# Locating a target mean nearest-neighbour distance for GaN (rock salt) by scanning the biaxial strain in the (001) plane

The target is a mean nearest-neighbour distance of 2.106 Å (within 0.005 Å) for GaN (rock salt). Calculations with PBE in VASP locate the required biaxial strain in the (001) plane. We considered exclusively the values -4.5, -3, -1.5 and 0 %.

The first run, at 0 %, gives 2.137 Å. Because stretching a crystal usually moves its atoms apart, a result that is too high points to -1.5 % as the next setting. This run gives 2.105 Å. Agreement with the target of 2.106 Å is within the tolerance, which concludes the search after two runs.